## Determination of the biaxial strain in the (001) plane that gives ZnS (zinc blende) a prescribed band gap

This entry determines the biaxial strain in the (001) plane at which ZnS (zinc blende) attains a band gap of 1.770 eV, within a tolerance of 0.010 eV. The calculations use PBE and were run in VASP. Only the settings -1.5, 0, +1.5 and +3 % are accessible to calculation.

The search begins at 0 %, where the value obtained is 2.015 eV. The result lies above the target. To establish which way to move, a second run is made at +3 %, yielding 1.774 eV. The deviation from the target is within the tolerance, and the search ends here.